Using rev-vdW-DF2 in VASP, runs at several settings of biaxial strain in the (10-10) plane are made until the strain normal to the plane of SrGaSiH (P3m1) lies within 0.10 % of 0.50 %. At settings other than -2.4, -1.2, +1.2 and +2.4 %, no runs are possible.

A first calculation at −2.4 % yields 1.11 %. Known from physics: a crystal that is stretched in a plane usually gets thinner across it. With the current value too high, the search moves to +1.2 % and obtains −0.53 %. Next comes −1.2 %, the available setting nearest to −1.1 %, where a straight line through the last two runs reaches the target. It gives 0.55 %. Here the result meets the target of 0.50 % within the tolerance, and the search is finished.

Below is a summary of all runs, kept in the order in which they were performed.

| strain (%) | normal strain (%) |
|---|---|
| −2.4 | 1.11 |
| 1.2 | −0.53 |
| −1.2 | 0.55 |